# Screening crystals that contain strontium by density of states near the Fermi level

This search goes through 9 crystals that contain strontium, calculating one density of states near the Fermi level at a time with PBE+D3(BJ) in CP2K, until one comes within 0.01 states/eV per atom of 0.21 states/eV per atom. Before these calculations, the structures had been relaxed with another method, PBEsol. The following table shows the known mean atomic mass of each candidate.

```
candidate         mean atomic mass (u)
SrSn2Sb2 (P-3m1)                113.71
SrCuP (P6_3/mmc)                 60.71
SrCu2Sb2 (P-3m1)                 91.65
SrIn2Ag (P4/mmm)                106.28
SrZn2Ag (P4/mmm)                 81.56
SrAg4CS (P-6m2)                  80.45
SrGa4 (I4/mmm)                   73.30
SrAl2Ag (P4/mmm)                 62.36
Na4SrCS (P-6m2)                  31.95
```

In earlier results for crystals that contain strontium, the mean atomic mass and the density of states near the Fermi level mostly rise together, so a higher mean atomic mass points to a higher density of states near the Fermi level. This guides the choice.

For Na4SrCS, the first candidate, the calculated density of states near the Fermi level is 0.18 states/eV per atom. Since the result is below the target, we look for a higher mean atomic mass. SrCuP, at 60.71 u, gives 0.12 states/eV per atom. Here the rule of thumb fails: the result for SrCuP lies further from the target. Other things besides the mean atomic mass matter, and we go on. Since the result is below the target, we look for a higher mean atomic mass. SrGa4, at 73.30 u, gives 0.21 states/eV per atom. This result meets the tolerance, so this crystal is the one we wanted.